At which thickness of a film with (11-20) faces does the mean nearest-neighbour distance of ZrHf (WC type) reach 3.041 Å, to within 0.003 Å? We answer this with PBE calculations in VASP. Keep in mind that runs can be done only at 4.8, 6.4, 8 and 9.7 Å.

The first run, at 6.4 Å, gives 3.013 Å. Too low so far, and with one point the direction is unknown. The run at 9.7 Å gives 3.043 Å. This result is close enough to 3.041 Å, so we stop here.